AlGa2N3 (I-4m2): vary biaxial strain in the (001) plane until the phonon-limited hole mobility at 300 K in the strained plane is 53 cm²/(V s) (tolerance 2 cm²/(V s)). Calculated with PBEsol using Quantum ESPRESSO 7.5. Mobilities combine HSE06 bands (VASP) with GGA electron–phonon couplings (Quantum ESPRESSO). Runs are available only at -1, -0.5, 0, +0.5 and +1 %.

First run at 0 % gives 74 cm²/(V s). Too high. One run does not show the direction, so a second run at −0.5 %: 85 cm²/(V s). From a linear fit to the last two runs, target near +0.95 %. Closest setting +1 % gives 52 cm²/(V s). That meets the tolerance. No further runs needed.